The question here is which of the 13 indium-doped crystals comes to a substitution energy of 2.18 eV, to within 0.09 eV. Calculations are done one candidate at a time, with PET-OMat-S in UPET 0.3.1.

Previous calculations supply the distance to the site's neighbours of each candidate, shown in the table that follows.

```
candidate   crystal structure                             defect  mean distance to neighbours (Å)
CaGe2                  P6_3mc         In-doped, cell of 24 atoms                            2.681
HfNiSn           half-Heusler         In-doped, cell of 24 atoms                            2.665
SnBiSbTe4                   –  In-doped, sheet, cell of 28 atoms                            3.153
Ga2O3                    R-3c         In-doped, cell of 40 atoms                            2.166
AlGaBAs3                 P3m1         In-doped, cell of 54 atoms                            2.569
Ge2SiN4                    Cc         In-doped, cell of 28 atoms                            2.076
TaC                 rock salt         In-doped, cell of 54 atoms                            2.300
LiPd3              Cu3Au type         In-doped, cell of 32 atoms                            2.806
CdSnPb4Te6              P-3m1         In-doped, cell of 36 atoms                            3.217
Al                     I4/mmm         In-doped, cell of 36 atoms                            2.952
AlGa4As5                  R3m         In-doped, cell of 30 atoms                            2.634
SnSiO4                P-42_1m         In-doped, cell of 24 atoms                            2.128
Ba2TiSnO6               Fm-3m         In-doped, cell of 40 atoms                            2.181
```

Earlier work on indium-doped crystals suggests that their distances to the site's neighbours and substitution energies mostly move in opposite directions, a larger distance to the site's neighbours going with a lower substitution energy. That guided the selection here.

Starting with In-doped SnBiSbTe4, the calculated substitution energy is 0.01 eV. The value is below the target, so In-doped AlGaBAs3 is chosen for its smaller distance to the site's neighbours of 2.569 Å. Its result is 0.73 eV. To bring the value up, a candidate with a smaller distance to the site's neighbours is needed. In-doped Ga2O3, whose distance to the site's neighbours is 2.166 Å, gives 1.02 eV. With the result too low, the next choice is In-doped Ge2SiN4, which has a smaller distance to the site's neighbours (2.076 Å). The calculation gives 2.15 eV. The search ends with this crystal, whose result is within the tolerance.